# Finding the pressure that gives ZnS (R3m) a set band gap

We want the pressure at which the band gap of ZnS (R3m) reaches 3.96 eV, within 0.02 eV. HSE06 calculations in the unnamed code answer this. The geometries are those relaxed with PBEsol, not with the method used for the values. We can run the calculation only at 0, 3, 6 and 9 GPa.

At 0 GPa the calculation gives 3.50 eV. With the first run placed at the extreme end of the range and its result too low, the search could only move in one direction. 6 GPa was therefore tried next, giving 3.82 eV. The linear estimate from the last two runs is about 8.6 GPa. The nearest setting we can use is 9 GPa. The result is 3.95 eV. The result is within the tolerance, so no further run is needed.